## Finding the pressure at which Na3In (I4/mmm) has the desired Fermi velocity

Calculations with PBEsol, run in FLEUR MaX-R8.1, are used to find the pressure that gives Na3In (I4/mmm) a Fermi velocity of 5.81 ×10⁵ m/s within 0.03 ×10⁵ m/s. The available settings are limited to 0, 2, 4 and 6 GPa, and no runs can be made at other values.

The first run, at 4 GPa, gives 6.27 ×10⁵ m/s. Too high. With one run only, the direction is unclear, and a second run at 0 GPa is made. It yields 5.80 ×10⁵ m/s. This agrees with the target of 5.81 ×10⁵ m/s within the tolerance. The search stops. Interpolating between the runs gives about 0.09 GPa for a value of exactly 5.81 ×10⁵ m/s.